Runs with PBE in VASP 6.6.1 are used to find the biaxial strain in the (001) plane that brings the volume per atom of Ti2Ta3NbC6 (Pm) to 11.25 Å³, within 0.02 Å³. The choice is limited to 0, +0.75, +1.5 and +2.25 %, since runs are possible only there.

The search starts at 0 %, which gives 10.91 Å³. +0.75 % comes next and gives 11.03 Å³. It was chosen because the value so far is too low and stretching a crystal usually gives it more volume. By a straight line through the last two points the target lies at about +2.13 %. The run at +2.25 %, nearest to it, gives 11.25 Å³. The target is reached at +2.25 %, where the value is 11.25 Å³.